The pressure at which GaBPN (P3m1) reaches a target volume per atom

We ask at which pressure the volume per atom of GaBPN (P3m1) reaches 11.06 Å³, within 0.04 Å³. We answer this with PBEsol calculations in GPAW. Calculations are available only at 0, 5, 10 and 15 GPa.

We start at 0 GPa. This gives 11.93 Å³. The current result is too high. It is known that pressure lowers the volume per atom. This points to 10 GPa, which yields 11.32 Å³. A linear estimate places the target near 14.3 GPa. The closest available setting is 15 GPa. The run gives 11.07 Å³. The target, 11.06 Å³, is thus met within the tolerance. In total the search took three runs.